The lattice parameter a of 11 crystals with the half-Heusler structure is computed candidate by candidate at the WC level in Quantum ESPRESSO until a value of 5.9033 Å within 0.0200 Å is obtained.

The mean atomic mass of each candidate, known beforehand, is listed below.

| candidate | mean atomic mass (u) |
|---|---|
| CoMoSi | 60.99 |
| LiCdP | 50.11 |
| TiCoBi | 105.26 |
| ZrCoBi | 119.71 |
| YNiSb | 89.79 |
| LiZnP | 34.43 |
| HfCoBi | 148.80 |
| MnPdSb | 94.37 |
| NbFeSb | 90.17 |
| ZrSO | 46.43 |
| VFeSb | 76.18 |

Earlier results for crystals with the half-Heusler structure show that a higher mean atomic mass mostly goes with a larger lattice parameter a, and this trend is used to guide the choice of candidates.

A value of 6.1333 Å is obtained for HfCoBi, the first candidate. Since this result is too high, a crystal with a lower mean atomic mass is selected next: TiCoBi, with 105.26 u, which gives 5.9570 Å. A linear estimate from the last two results puts the target near a mean atomic mass of 92.00 u. The nearest remaining candidate, NbFeSb, with 90.17 u, yields 5.8989 Å. This result is within the tolerance, so this crystal was identified as the one sought.